At which pressure does the maximum zone-centre phonon frequency without LO shift of Ge5Sn3 (P3m1) reach 259.6 cm⁻¹, within 0.5 cm⁻¹? Calculations with PBE in GPAW answer the question. Calculations are available only at 0, 0.5, 1 and 2 GPa.

A first run at 2 GPa yields 269.3 cm⁻¹. The search began at the end of the range of settings, where the result came out too high. This leaves settings on one side only. With 1 GPa the calculation gives 264.6 cm⁻¹.

The last two runs, joined by a straight line, point to about −0.06 GPa. The nearest setting on offer is 0 GPa. It gives 259.4 cm⁻¹. Since the value is now within the tolerance, no further runs are needed. The search took three runs in all.